Calculations with optB88-vdW, performed in VASP, are used to find the strain along [001] under uniaxial stress that brings the density of CdO (rock salt) to 7.975 g/cm³ within 0.004 g/cm³. Runs are possible at -4.5, -3, -1.5 and 0 % only, and no other settings were considered.

The search is started at −4.5 %, which yields 7.999 g/cm³. The last value was found to be too high. This points to the side of −3 %, because stretching a crystal usually lowers its density, and a value of 7.977 g/cm³ was obtained with that setting. Since the deviation from 7.975 g/cm³ is within the tolerance, this setting was accepted and the search was terminated after two runs.